Target: a mean nearest-neighbour distance of 2.839 Å ± 0.003 Å for Ge2As2Te5 (P-3m1). Setting varied: pressure. Method: LDA in CP2K. Runs are available only at 0, 1.5, 3 and 6 GPa.

At 1.5 GPa, the starting point, the result is 2.855 Å.

Because pressure usually brings the atoms closer together, a value that is too high calls for a move toward 3 GPa. That run gives 2.839 Å. This meets the target of 2.839 Å within the allowed deviation. No further runs are needed.